Searching among crystals of space group Pm-3m that contain selenium for a target density

We search 11 crystals of space group Pm-3m that contain selenium for one whose density equals 4.97 g/cm³ within 0.10 g/cm³. Each candidate requires a calculation with PBE, carried out in the unnamed code.

The mean atomic mass is already known for each candidate and is listed below.

```
candidate,mean atomic mass (u)
Be4Se,23
MgCd3Se4,85
Li3SeF,24
GaSe4,77
Ag3SnSe,104
Lu4Se,156
Ca3CrSe4,61
ScSn3Se,96
Mg3CdSe4,63
ZnBe3Se4,51
Li3HSe,20
```

The choice is guided by earlier results for crystals of space group Pm-3m that contain selenium, which show that those with a higher mean atomic mass mostly have a higher density.

1. The search opens with MgCd3Se4. Its density is 6.10 g/cm³.
2. Since the value lies above the target, Ca3CrSe4 follows, with its lower mean atomic mass of 61 u. It yields 3.77 g/cm³.
3. According to a straight line through the last two points, the target lies at a mean atomic mass of about 73 u. The remaining candidate closest to this is GaSe4 (77 u), giving 4.71 g/cm³.

In total, three runs were carried out. Their results, like the rule used to choose candidates, indicate that the wanted crystal should have a mean atomic mass between 77 u and 85 u. Since no untried candidate lies within these bounds, the search stops at this point. The nearest value obtained was 4.71 g/cm³, for GaSe4.